**Selecting one of the crystals of space group R3 by its band gap**

A band gap of 2.400 eV, within 0.090 eV, is sought among 9 crystals of space group R3. Candidates are calculated one after another with PBE+D3 in GPAW. Structure relaxation was done earlier, with PBEsol.

The mean atomic mass is already available for each candidate. It is shown in the table.

| candidate | mean atomic mass (u) |
|---|---|
| Mg5CdO6 | 27 |
| AlGa2InO6 | 38 |
| Al2GaInS6 | 43 |
| MgZn5O6 | 37 |
| Al2GaInO6 | 33 |
| MgZnGeSnO6 | 38 |
| MgZn4CdO6 | 41 |
| Zn5CdO6 | 45 |
| Al2GaInSe6 | 71 |

Among crystals of space group R3, a higher mean atomic mass mostly goes with a smaller band gap, according to earlier results. The search made use of this. The search begins with Al2GaInSe6, which gives 0.213 eV. The result is too low. The next crystal, Al2GaInS6, has a lower mean atomic mass of 43 u. It yields 1.649 eV. A straight line through the two latest results points to a mean atomic mass near 28 u. Mg5CdO6 has a mean atomic mass of 27 u, the closest among those left. The result is 2.372 eV. The crystal meets the condition. The search took three runs.